### Search over strain along [110] under uniaxial stress for a target transverse strain in SrCaZrTiO6 (P4/n)

Calculations with PET-OMat-S in UPET were used to establish at which strain along [110] under uniaxial stress the transverse strain of SrCaZrTiO6 (P4/n) comes to -0.23 %, with a tolerance of 0.05 %. Of all conceivable settings, runs are possible only at -2.4, -1.2, +1.2 and +2.4 %.

At +2.4 %, the first calculation yielded -0.47 %. Because a crystal that is stretched in one direction usually shrinks across it, a result that is too low indicates on which side the next setting lies. +1.2 % was therefore run, giving -0.24 %. With this result inside the tolerance, the search was concluded after two runs.